## Which of the films with (100) faces that contain tungsten has the wanted surface energy

We are looking for a surface energy of 4.166 J/m², within 0.080 J/m², among 9 films with (100) faces that contain tungsten. The surface energy is calculated for one crystal at a time, with LDA in VASP 6.6.1.

From earlier calculations we already know the mean nearest-neighbour distance of every candidate:

```
candidate,crystal structure,film,mean nearest-neighbour distance (Å)
WMoN2(100),Pnnm,7.3 Å,2.0898
NbWO4(100),Cmmm,10.4 Å,1.9491
W3Mo2(100),C2/m,6.4 Å,2.5854
TiWO4(100),I-4m2,3.9 Å,1.8478
TaWMo(100),Fmm2,6.3 Å,2.5745
WMoSi4(100),C2/m,7.8 Å,2.5176
Al2W(100),Cmmm,3.7 Å,2.5963
NbW(100),Cmmm,11.2 Å,2.6854
TaW5(100),P2/m,10.9 Å,2.6159
```

To choose the next candidate, we use a trend from earlier results for films with (100) faces that contain tungsten: where the mean nearest-neighbour distance is larger, the surface energy is mostly higher too.

We start with TaWMo(100), which gives 3.982 J/m².

This is too low, so a crystal with a larger mean nearest-neighbour distance is chosen next: TaW5(100), with a mean nearest-neighbour distance of 2.6159 Å. It gives 4.119 J/m².

The result is close enough, so the search can stop here with this crystal.